### Pressure required for a target minimum optical phonon frequency in Pt3Sn (Cu3Au type)

The question is which pressure brings the minimum optical phonon frequency of Pt3Sn (Cu3Au type) to 95.89 cm⁻¹, within 0.60 cm⁻¹. Calculations with r2SCAN in GPAW answer it. Runs are available only at 0, 2.5, 5 and 7.5 GPa.

The first run, at 5 GPa, gives 94.16 cm⁻¹.

Below target, direction not yet known. A second run at 7.5 GPa yields 97.23 cm⁻¹. The search ends without a match. Settings 5 GPa and 7.5 GPa are adjacent and bracket the target of 95.89 cm⁻¹. Neither result is within tolerance. Closest: 7.5 GPa, with 97.23 cm⁻¹. A straight line between them gives about 6.4 GPa.